The question is which of 13 crystals that contain antimony has a band gap of 1.84 eV, within 0.07 eV. We calculate the band gap one candidate at a time with PBE0 in VASP 6.6.1. The crystal structures had been relaxed beforehand with PBEsol.

Each candidate's mean atomic mass is known beforehand and is listed here.

| candidate | structure | mean atomic mass (u) |
|---|---|---|
| CsRbTlSbCl6 | F-43m | 76 |
| In6SbAsP4 | Cm | 84 |
| In2SbAs | P-4m2 | 107 |
| Li3Sb | P6_3/mmc | 36 |
| Al3SbAs2 | Imm2 | 59 |
| Al3SbAs2 | I-4m2 | 59 |
| Al5Sb4As | Cm | 70 |
| VSbO5 | Pm | 36 |
| YNiSb | half-Heusler | 90 |
| K2Na3CuSb2 | R3m | 57 |
| NbFeSb | half-Heusler | 90 |
| In4SbAs3 | P3m1 | 101 |
| Cs2CuSbF6 | P4/mmm | 57 |

Earlier work on crystals that contain antimony gives a useful rule of thumb: higher mean atomic mass, mostly smaller band gap. That is what steers the next pick.

We start with In2SbAs. Its band gap is 0.81 eV. Below target, so on to Al5Sb4As, where the mean atomic mass is lower (70 u). It gives 1.82 eV. This is the crystal we were looking for, so the search stops after two runs.